## MgZnO2 (Pmn2_1): reaching a target mean nearest-neighbour distance by varying the strain along [001] under uniaxial stress

The mean nearest-neighbour distance of MgZnO2 (Pmn2_1) depends on the strain along [001] under uniaxial stress. We look for the strain along [001] under uniaxial stress that gives 1.9953 Å, within 0.0005 Å. For this we run MACE-MPA-0 calculations in MACE. Settings in between cannot be run. The allowed settings are -1.5, 0, +1.5 and +3 %.

A first run at +1.5 % gives 1.9920 Å. The result so far is too low. We know that stretching a crystal usually moves its atoms apart. So the next run uses +3 %. It gives 1.9956 Å. The tolerance is met. The search took two runs in total. To hit exactly 1.9953 Å, the setting would be about +2.88 %. This follows from interpolation between the runs.